# Minimum direct gap among crystals that contain tungsten

Which of 14 crystals that contain tungsten has a minimum direct gap of 1.081 eV, within 0.030 eV? The minimum direct gap is calculated with LDA in GPAW with local orbitals, one candidate at a time. These calculations start from structures already relaxed with rev-vdW-DF2. The table lists the mean atomic mass of each candidate, which is already known:

```
candidate,structure,mean atomic mass (u)
WMoS4,Pmma,68
W3MoS8,P-6m2,75
WMo3Se8,Pmm2,92
WTe2,R3m,146
WTeSe,P-3m1,130
WMoTe4,P-6m2,132
W3MoTe8,P-6m2,139
W4Se7S,P3m1,110
WS2,P6_3/mmc,83
W4Te3Se5,Pm,126
WMo3S8,Pmm2,61
WMoSeS3,Pm,76
W2TeS3,Pmn2_1,99
WMo3Te8,Pmm2,124
```

Earlier work on crystals that contain tungsten links mean atomic mass to minimum direct gap. A higher mean atomic mass mostly comes with a smaller minimum direct gap. The choice of candidates follows this.

For the first candidate, WMoS4, the minimum direct gap is 1.457 eV. Above target. We move to a higher mean atomic mass and calculate W2TeS3, at 99 u. This gives 0.711 eV. Drawing a straight line through the last two points gives a mean atomic mass near 84 u. WS2, at 83 u, is the nearest remaining choice. It yields 1.804 eV. The last two results, joined by a straight line, suggest a mean atomic mass of about 94 u. Next is WMo3Se8, whose mean atomic mass of 92 u comes nearest. It gives 1.079 eV. This is within the tolerance. The search is complete.